We sought the biaxial strain in the (0001) plane at which the density of GaInS3 (R32) reaches 4.64 g/cm³, within 0.01 g/cm³. The density was calculated with PBEsol in VASP 6.6.1. Only -0.8, 0, +0.8 and +1.6 % are available as settings for the runs.

At 0 %, the result is 4.68 g/cm³. The current result is too high. Because stretching a crystal usually lowers its density, the search moved to +0.8 %, which gave 4.64 g/cm³. This is within the tolerance, and the search ends.